### Minimum direct gap of AlN (wurtzite) as a function of biaxial strain in the (0001) plane

We want the biaxial strain in the (0001) plane that brings the minimum direct gap of AlN (wurtzite) to 5.322 eV. A deviation of up to 0.030 eV is accepted. The runs use HSE06@PBE, in GPAW 26.7.0. Structural relaxation was done first, with PBEsol, not with the method used for the values here. Calculations can be run at -1, 0, +1 and +2 %, and at no other setting.

To begin, we take 0 %. This yields 5.523 eV. That is too high. A second point is needed to see the trend. At +1 % the value is 5.304 eV. That is close enough to 5.322 eV. The search stops after two runs.